The aim was to find the biaxial strain in the (100) plane that brings the minimum optical phonon frequency of SnO2 (rutile) to 117.5 cm⁻¹, within 1.0 cm⁻¹. I calculated it with PBEsol in VASP. I can only run the calculation at the following settings: 0, +1, +2 and +3 %.

A first calculation at 0 % gives 102.8 cm⁻¹. At the extreme setting used first, the result was too low. I therefore turned to the remaining side and ran +2 %, which gives 113.1 cm⁻¹. The linear estimate from the last two runs is about +2.9 %. I used +3 %, the nearest setting available, and it gives 120.5 cm⁻¹. The target of 117.5 cm⁻¹ lies between the results for +2 % and +3 %, two neighbouring settings, but neither result is within the tolerance. The closer of the two is +3 %, with 120.5 cm⁻¹. A straight line between the two results reaches 117.5 cm⁻¹ at about +2.6 %.